The question is which pressure brings the lattice parameter c of CdSe (wurtzite) to 6.8985 Å, within 0.0060 Å. Runs with LDA in GPAW 26.7.0 are used to find it. Runs could be carried out at 0, 1, 2 and 4 GPa and at no other setting.

The first run, at 0 GPa, gives 6.9341 Å. The value obtained so far was too high. It is known that pressure usually shortens the lattice parameters. The next run therefore used 2 GPa, on the side this points to. It gave 6.8660 Å.

A linear estimate puts the target at roughly 1.0 GPa. The nearest setting, 1 GPa, gives 6.8990 Å. The result meets the target of 6.8985 Å within the tolerance. No further run is needed, and the search ends after three runs.